At which pressure does the minimum optical phonon frequency of Y2O3 (P-3m1) come to 137.33 cm⁻¹, within 0.70 cm⁻¹? This question is addressed by PBE calculations performed with Quantum ESPRESSO. Runs are available exclusively at 0, 2.5, 5 and 10 GPa, and no intermediate settings were examined.

The first calculation, at 0 GPa, gives 133.21 cm⁻¹. With the extreme setting yielding an insufficient value in the first run, the remaining candidates all lie on a single side. The subsequent calculation at 2.5 GPa returns 137.07 cm⁻¹. As this matches 137.33 cm⁻¹ within the tolerance, the procedure is complete after two runs.